# Selecting from crystals of space group P3m1 by density

Runs with rSCAN in GPAW are used to find a crystal with a density of 5.4 g/cm³, within 0.1 g/cm³. There are 9 crystals of space group P3m1 to choose from, and they are calculated one at a time.

The following table gives the mean atomic mass of each candidate, known beforehand.

| candidate | mean atomic mass (u) |
|---|---|
| MgZnSe2 | 61.9 |
| MgCdS2 | 50.2 |
| In4Sb2AsP | 101.1 |
| MgZnS2 | 38.5 |
| YAlAs2 | 66.4 |
| Ga3P2N | 47.5 |
| GaAlAs2 | 61.6 |
| MgZnO2 | 30.4 |
| Ga5InAs6 | 76.1 |

Among crystals of space group P3m1, a higher mean atomic mass mostly goes with a higher density. The search uses this to pick candidates. The search starts with MgZnSe2. The result is 4.2 g/cm³. The target is higher than this. A higher mean atomic mass is needed. Ga5InAs6, with 76.1 u, yields 5.3 g/cm³. This is within the tolerance. This crystal is the one sought.